Finding the right pressure for the band gap of CaSe (rock salt)

In this part we want to find the pressure at which the band gap of CaSe (rock salt) reaches 1.881 eV, within 0.010 eV. To answer this we ran calculations with PBE+D3(BJ) in Quantum ESPRESSO 7.5. The runs were limited to 0, 2, 4 and 6 GPa, so no other settings were available to us.

We started at 0 GPa and got 1.969 eV.

The value from the first run, at the extreme setting, was too high. With only one direction left to go, we moved on to 2 GPa. This run gave 1.875 eV.

This meets the target of 1.881 eV within the tolerance, which ends the search.

If we interpolate between our runs, the value would be exactly 1.881 eV at roughly 1.87 GPa.